Using GPAW with PBEsol, several runs were made to find the thickness of a film with (110) faces at which ZnO (zinc blende) has a minimum direct gap of 1.05 eV, allowing a difference of 0.01 eV. Calculations can only be carried out at the following settings: 6.4, 8.1, 9.7 and 11.3 Å.

The search starts at 9.7 Å, where the result is 1.13 eV. This is too high, and one run alone does not show which way to go, so a second run is made at 6.4 Å. It gives 1.34 eV. The result is further from the target than before. The next run is therefore at 11.3 Å, on the other side, and gives 1.05 eV. The result is within the tolerance, so the search is complete after three runs.

The following table gathers every run from this section, listed in the order they were made.

| thickness (Å) | minimum direct gap (eV) |
|---|---|
| 9.7 | 1.13 |
| 6.4 | 1.34 |
| 11.3 | 1.05 |